So here's the problem: for CoRuMo4 (R-3m), what pressure gives a mean nearest-neighbour distance of 2.4893 Å, to within 0.0010 Å? We'll work it out with PET-OMat-S calculations in UPET 0.3.1. Runs exist for 0, 1.5, 3 and 6 GPa. Those are the only settings we can pick from.

The first run, at 3 GPa, gives 2.4777 Å. The current value is too low. It is known that pressure usually brings the atoms closer together. Following that, the next setting is 1.5 GPa, with a result of 2.4836 Å.

If we draw a straight line through the last two runs, it reaches the target at about 0.1 GPa. The nearest setting we can use is 0 GPa, and that gives 2.4899 Å. This is close enough to the target of 2.4893 Å, and we can stop.

Here are all the runs described above, in the order they were made.

| pressure (GPa) | mean nearest-neighbour distance (Å) |
|---|---|
| 3 | 2.4777 |
| 1.5 | 2.4836 |
| 0 | 2.4899 |